To locate the shear strain between [0001] and [11-20] giving a mean nearest-neighbour distance of 2.1220 Å (within 0.0005 Å) for In2O3 (R-3), a series of PBEsol calculations was run in GPAW. The grid of settings comprised 0, +1.8, +3.6 and +5.4 % only.

The search began at +5.4 %, where the value was 2.1110 Å. The starting run was made at the end of the available range, and its value was too low. Only settings on one side were left, and +3.6 % was tried next. It gave 2.1147 Å. A linear estimate from the last two runs placed the target near 0.0 %, so the next run was made at 0 %, the closest available setting. It gave 2.1217 Å. This was within the tolerance, and the search ended.